Calculations with PET-OMat-S in UPET, done for one candidate at a time, are used to find which of 11 crystals of space group I-42d has a longitudinal speed of sound of 3.042 km/s, within 0.100 km/s. For each candidate, earlier calculations provide the mean nearest-neighbour distance:

```
candidate  mean nearest-neighbour distance (Å)
MgGeP2                                   2.405
InBN2                                    1.764
ScInN2                                   2.132
AgGaS2                                   2.378
In2GeTe                                  2.741
ZnGeAs2                                  2.482
NaGaS2                                   2.426
KNiO2                                    2.082
MgSiAs2                                  2.449
LiInS2                                   2.465
MgHgTe2                                  2.835
```

Earlier results for crystals of space group I-42d show that those with a larger mean nearest-neighbour distance mostly have a lower longitudinal speed of sound. This guides the choice of candidates.

1. For ScInN2, the first candidate, the result is 6.056 km/s.
2. Since the result is too high, the next candidate has a larger mean nearest-neighbour distance. MgHgTe2, with 2.835 Å, gives 3.022 km/s.

Since the result falls within the tolerance of the target, this crystal is the answer and the search ends.